Here the mean nearest-neighbour distance of NaBr (rock salt) should come out at 2.83 Å, within 0.01 Å. The unknown is the biaxial strain in the (001) plane. We search for it with LAK runs in VASP. Bear in mind that the runs are limited to -3.6, -2.4, -1.2 and 0 %.

The first run is at -2.4 %. It gives 2.87 Å. So far the value is too high. Since stretching a crystal usually moves its atoms apart, the search moves to -3.6 %. The result is 2.83 Å. That lies within the tolerance. The search is complete after two runs.